**Adjusting biaxial strain in the (001) plane to reach a specified minimum optical phonon frequency in SiTe2 (Ibam)**

Target: a minimum optical phonon frequency of 43.08 cm⁻¹ (tolerance 0.40 cm⁻¹) for SiTe2 (Ibam), to be reached by adjusting the biaxial strain in the (001) plane. Method r2SCAN+D3(BJ), code unnamed. The available settings are -1.5, -0.75, 0, +0.75 and +1.5 %, and runs at any other setting are not possible.

The first run, at +0.75 %, gives 42.13 cm⁻¹.

Too low. To find the direction, a second run follows at 0 %, giving 44.27 cm⁻¹. Between the neighbouring settings 0 % and +0.75 % the result passes through 43.08 cm⁻¹, yet neither is within tolerance. The nearer of the two is +0.75 %, giving 42.13 cm⁻¹. The linear estimate for the target is about +0.42 %.